The biaxial strain in the (010) plane at which NaFeF3 (Cmcm) reaches a given volume per atom

The runs below search for the biaxial strain in the (010) plane that gives NaFeF3 (Cmcm) a volume per atom of 12.34 Å³, allowing 0.01 Å³ either way. They were done with PBE in GPAW. The data set contains runs for 0, +0.5, +1 and +1.5 %, and for no other settings.

The first setting tried is 0 %, and the result is 12.28 Å³.
The value so far is too low. Since stretching a crystal usually gives it more volume, the next run uses +0.5 %, which gives 12.34 Å³.
This meets the target of 12.34 Å³ within the tolerance. The search took two runs in total.